## Picking out a crystal with the right mean nearest-neighbour distance from crystals that contain tantalum

Here we search among 11 crystals that contain tantalum for a mean nearest-neighbour distance of 2.207 Å. A result within 0.020 Å counts as a match. We calculate the candidates one after another with r2SCAN in GPAW. To guide the search, we can use the mean atomic mass, which is known for all candidates. Here it is:

\begin{tabular}{lrr}
\hline
candidate & structure & mean atomic mass (u) \\
\hline
TaRuO4 & Pmmm & 57.7 \\
TaNbW2C4 & P2/m & 86.2 \\
TaMoSiC & R3m & 79.2 \\
TaO2F & P4/mmm & 58.0 \\
Ti2Ta3C5 & C2/m & 69.9 \\
TaNbSe5 & Pm & 95.5 \\
Ti2TaNbCo8 & R3m & 70.1 \\
TaNb5C3N3 & P31m & 60.3 \\
HfTaSi3Ge & Cm & 86.1 \\
Ca2TaBiO6 & C2/m & 56.6 \\
TaSiSnC & Pmm2 & 84.9 \\
\hline
\end{tabular}

Let us use what is already known about crystals that contain tantalum. For these crystals, earlier results show that a higher mean atomic mass mostly comes with a larger mean nearest-neighbour distance, and this helps us decide which candidate to try. First we take TaO2F, for which the mean nearest-neighbour distance is 1.953 Å. Too low, so next comes TaMoSiC with a higher mean atomic mass of 79.2 u, giving 2.273 Å. The result is above the target. Moving to a lower mean atomic mass leads to Ti2TaNbCo8, whose mean atomic mass is 70.1 u. The calculation gives 2.445 Å. With Ti2TaNbCo8, the value went the wrong way, even though the rule of thumb suggested otherwise. This shows that the mean atomic mass alone does not decide the result. The search goes on. To bring the value down, a crystal with a lower mean atomic mass is needed. TaNb5C3N3, with a mean atomic mass of 60.3 u, gives 2.204 Å. This falls within the tolerance, so the search is complete after four runs, and this crystal is our answer.